Problem: from 13 crystals of the CsCl type, find a crystal with a maximum zone-centre phonon frequency without LO shift of 58.72 cm⁻¹ (tolerance 9.00 cm⁻¹). The maximum zone-centre phonon frequency without LO shift is computed with PET-OMAD-S in UPET for one candidate at a time.

Values of volume per atom, known from earlier calculations, are as follows for each candidate.

```
candidate,volume per atom (Å³)
NbMo,16.29
SrTl,32.67
TiMo,15.28
GaRh,13.34
AlNi,11.74
TlHg,26.52
CsAu,35.97
LiAu,14.30
LiLa,27.86
RbAu,32.79
LaCd,29.04
ScCu,16.53
BeAu,12.57
```

For crystals of the CsCl type, earlier results suggest that a larger volume per atom usually comes with a lower maximum zone-centre phonon frequency without LO shift, so the choice follows that trend. First, NbMo is calculated, with a maximum zone-centre phonon frequency without LO shift of 246.49 cm⁻¹. The result is above the target. The next candidate should have a larger volume per atom, and SrTl (volume per atom 32.67 Å³) gives 90.28 cm⁻¹. This is too high, so a crystal with a larger volume per atom is taken next: CsAu, with 35.97 Å³. It gives 59.83 cm⁻¹. After three runs, CsAu is found to meet the target with 59.83 cm⁻¹.